### Screening crystals that contain lithium for a target band gap

We search 15 crystals that contain lithium for a band gap of 4.01 eV, within 0.20 eV, with one PBEsol calculation in Quantum ESPRESSO per candidate. Previously calculated formation energies of the candidates are given in the table below.

<table>
<tr><th>candidate</th><th>formation energy (eV/atom)</th></tr>
<tr><td>Na3LiGe4 (Pnma)</td><td>−0.192</td></tr>
<tr><td>Li3AgH8N4 (I-4)</td><td>−0.415</td></tr>
<tr><td>Li2Nb2S3O3 (R3)</td><td>−1.665</td></tr>
<tr><td>Li3PdOs3O8 (R-3m)</td><td>−0.920</td></tr>
<tr><td>Li6VPO8 (Pm)</td><td>−2.448</td></tr>
<tr><td>Sr4Li4Al3Sn (P3m1)</td><td>−0.188</td></tr>
<tr><td>Li2TaNbO6 (C2)</td><td>−2.659</td></tr>
<tr><td>KLiMoO4 (Cm)</td><td>−2.084</td></tr>
<tr><td>LiAlSi2O6 (C2/c)</td><td>−2.869</td></tr>
<tr><td>LiO (P4_2/mmc)</td><td>−1.145</td></tr>
<tr><td>Li2CuPb (F-43m)</td><td>−0.218</td></tr>
<tr><td>LiGaS2 (P3m1)</td><td>−0.925</td></tr>
<tr><td>RbLiH2O2 (Pm)</td><td>−1.405</td></tr>
<tr><td>Rb3LiGe4 (Pnma)</td><td>−0.252</td></tr>
<tr><td>Li5PS4Cl2 (Amm2)</td><td>−1.264</td></tr>
</table>

Previous results for crystals that contain lithium link a higher formation energy mostly to a smaller band gap, and the choice is based on this.

1. The search begins with LiO, with a band gap of 0.00 eV.
2. A lower formation energy should raise the result, so LiAlSi2O6 (−2.869 eV/atom) is calculated next, giving 5.48 eV.
3. A straight line through the last two results puts the target at a formation energy of about −2.407 eV/atom. Of those left, Li6VPO8 (−2.448 eV/atom) comes nearest and gives 3.95 eV.

This is the crystal sought, and the search ends.